Biaxial strain in the (001) plane required for a chosen volume per atom in AlNi (CsCl type)

At what biaxial strain in the (001) plane does the volume per atom of AlNi (CsCl type) reach 12.039 Å³, within 0.007 Å³? We answer this with MACE-MPA-0 calculations in MACE 0.3.16. The settings open to us are limited to -1, -0.5, 0, +0.5 and +1 %.

A first calculation at 0 % yields 12.002 Å³. At this stage the value is too low. Given that stretching a crystal usually gives it more volume, the next setting is +0.5 %, at 12.040 Å³. That is within the tolerance of the target, so the search stops here. Between the runs, an exact 12.039 Å³ corresponds to roughly +0.487 %.